To find which of 10 crystals of four elements reaches a transverse speed of sound of 2.228 km/s, to within 0.100 km/s, the candidates go through r2SCAN calculations in VASP 6.6.1 one at a time.

We already have the mean atomic mass of each crystal, as listed here.

```
candidate	mean atomic mass (u)
Ga4SiGeSe2 (I-4)	67.2
MnCoRhGe (F-43m)	72.4
Sr2YFeO6 (Fm-3m)	41.6
Cd2HgSeS2 (P3m1)	94.8
CdHg2Te2Se (P3m1)	141.3
HgPb2TeS2 (P3m1)	134.5
Ba2InOsO6 (Fm-3m)	67.6
Mg2BiSb3O12 (Cmm2)	45.3
FeCoRuGe (F-43m)	72.1
Rb2NbSbO6 (Fm-3m)	48.2
```

Within crystals of four elements, earlier results link a higher mean atomic mass to a lower transverse speed of sound in most cases. That link steers the choice. The first candidate is FeCoRuGe, with a transverse speed of sound of 2.946 km/s. The result lies above the target. We move to a crystal with a higher mean atomic mass, Cd2HgSeS2 (94.8 u), and get 1.630 km/s. The result lies below the target. We move to a crystal with a lower mean atomic mass, MnCoRhGe (72.4 u), and get 2.910 km/s. The search ends without a match. Going by the results so far and the rule that steered the search, the crystal sought should have a mean atomic mass between 72.4 u and 94.8 u, yet none of the untried candidates falls in that range. The closest result came from Cd2HgSeS2, at 1.630 km/s.